The question here is at which pressure the lattice parameter a of SnSiO4 (Cmmm) reaches 6.2875 Å, within 0.0040 Å. We answer it with PBE calculations in the unnamed plane-wave code. Runs can be done at 0, 2, 4 and 8 GPa, but not at any setting in between or beyond.

The search begins at 0 GPa, with a result of 6.3257 Å. So far the value is too high. Since pressure usually shortens the lattice parameters, the next setting to try is 2 GPa, which gives 6.3065 Å. A straight line through the last two runs reaches the target at about 4.0 GPa. The nearest available setting is 4 GPa, which gives 6.2885 Å. That meets the target of 6.2875 Å. The search is complete after three runs.